Target: a minimum direct gap of 3.20 eV for La2ScGaO6 (Fm-3m), within 0.01 eV. The setting varied is pressure, and each run is carried out with PBEsol in Quantum ESPRESSO 7.5. Only the settings 0, 5, 10, 15 and 20 GPa are available for runs in this workflow.

A first calculation at 0 GPa returns 3.15 eV.

With the first run at the limit of the range giving too low a value, the remaining settings all lie on one side of it. Of these, 5 GPa is taken next. The result is 3.20 eV. At 5 GPa the result, 3.20 eV, lies within tolerance of the target of 3.20 eV, and the search ends after two runs.